Target: a transverse strain of −0.4 % for RuSi (P2_13), within 0.1 %. Calculations with PBE in VASP 6.6.1 search over strain along [111] under uniaxial stress. The search is limited to runs at -3, -1.5, +1.5 and +3 %.

Run one: −3 %, with 0.7 %. The current value is too high. As a crystal that is stretched in one direction usually shrinks across it, the search steps to +1.5 % and obtains −0.3 %. That is close enough to −0.4 %, within tolerance, so no further run is made.